Calculations with rev-vdW-DF2 in CP2K were performed for one candidate at a time, in order to identify among 13 crystals that contain nitrogen one whose effective hole mass is 0.451 mₑ, within 0.030 mₑ. Prior to these calculations, the structures were relaxed with PBE. The minimum direct gap of each candidate, as known from earlier calculations, is listed in the following table.

| candidate | structure | minimum direct gap (eV) |
|---|---|---|
| HfSi5N8 | Pm | 2.95 |
| ScBN2 | Pna2_1 | 1.88 |
| Ga5InN6 | R3 | 1.10 |
| Al3GaIn2P2N4 | P1 | 1.41 |
| YSc3Al4N8 | R-3m | 0.71 |
| AlGa2BN4 | Cm | 2.64 |
| ZrSi5N8 | Pm | 2.65 |
| Y2AlBN4 | Cm | 2.16 |
| Ga4P3N | P-4m2 | 0.41 |
| YAl5N6 | C2/m | 1.87 |
| Sc3Al4InN8 | R-3m | 1.41 |
| ZnGeN2 | Pna2_1 | 1.70 |
| ScBN2 | P3m1 | 2.06 |

Among crystals that contain nitrogen, a larger minimum direct gap has been found in earlier results to go mostly with a larger effective hole mass, and the choice of candidates was guided accordingly.

1. The calculation for AlGa2BN4, taken first, gave 0.628 mₑ.
2. A crystal with a smaller minimum direct gap was needed after this high value, and Y2AlBN4, at 2.16 eV, was calculated, giving 1.888 mₑ.
3. The calculation for Y2AlBN4 contradicted the rule of thumb by moving away from the target. Other factors besides the minimum direct gap are therefore involved, and the search was continued. As the value exceeded the target, YSc3Al4N8, whose minimum direct gap is smaller at 0.71 eV, was calculated next and gave 0.468 mₑ.

The result matches the target of 0.451 mₑ, and the search among the crystals was ended.